Looking through crystals of three elements for the right effective electron mass

Which of these 11 crystals of three elements has an effective electron mass of 0.687 mₑ, within 0.040 mₑ? I calculated the effective electron mass one candidate at a time with PBEsol in SIESTA 5.4.2.

For each candidate, the minimum direct gap from earlier calculations is as follows.

```
candidate                  minimum direct gap (eV)
NaLi2Bi (Heusler)                             0.46
Zr3Si2O10 (C2/m)                              2.97
Al5As2P3 (R3m)                                2.15
Al5In3N8 (P3m1)                               0.53
Cs2SnF6 (Fm-3m)                               5.41
K2PtS2 (Immm)                                 1.77
Na3NbO8 (I-42m)                               2.63
PbSO3 (P2_1/m)                                3.22
SrTiO3 (cubic perovskite)                     2.19
Mg4ZnSe5 (C2/m)                               1.38
Si5CN8 (F-43m)                                2.00
```

For crystals of three elements, previous results show the effective electron mass is mostly larger where the minimum direct gap is larger. We use this to pick the next candidate.

Candidate 1 is Al5As2P3, with an effective electron mass of 0.318 mₑ.

The result is below the target, so the next candidate should have a larger minimum direct gap. PbSO3 has 3.22 eV and comes out at 0.676 mₑ.

That is the one. Finished after two runs.